Using PBEsol in GPAW, we look for the biaxial strain in the (001) plane that brings the minimum direct gap of ZrHf3O8 (P1) to 4.228 eV, within 0.004 eV. Now, runs can be done at 0, +0.5, +1 and +1.5 %, but not at any other setting.

The first run is at 0 %, and it comes out at 4.312 eV.

The first run lay at the limit of the available settings, and its value is too high. Of the settings left, +1 % is taken next. The result is 4.279 eV.

We're heading in the right direction, just not far enough yet. Going on to +1.5 % gives 4.228 eV.

So we have hit the target of 4.228 eV within the tolerance, and it took three runs in total.